We want the biaxial strain in the (0001) plane at which Co4Si3Ge (R3) has a volume per atom of 11.16 Å³, give or take 0.02 Å³, and find it with PET-OMAD-S in UPET 0.3.1. The runs are restricted to 0, +1, +2 and +3 %. No other settings can be used.

The first run, at 0 %, gives 10.87 Å³. So far the result is too low, and we know that stretching a crystal usually gives it more volume. That points to +1 % as the next setting. It gives 11.01 Å³. Drawing a straight line through the last two results puts the target at roughly +2.1 %. We therefore run at +2 %, the closest setting available, and get 11.15 Å³. That is close enough to the target of 11.16 Å³, and the search stops after three runs.